# Effect of biaxial strain in the (001) plane on the density of BeGa2O4 (P2_1/m), with a target value in view

I search for the biaxial strain in the (001) plane that brings the density of BeGa2O4 (P2_1/m) to 4.281 g/cm³ ± 0.007 g/cm³, calculating with PBE in the unnamed plane-wave code. The settings I can compute are limited to 0, +1.2, +2.4 and +3.6 %.

At 0 %, the result is 4.332 g/cm³.

My current result is too high, and stretching a crystal usually lowers its density. I therefore chose +2.4 % and obtained 4.233 g/cm³.

A straight line through the last two runs reaches the target at about +1.2 %. The nearest available setting is +1.2 %, which gives 4.282 g/cm³.

The value is close enough to 4.281 g/cm³, so I end the search after three runs.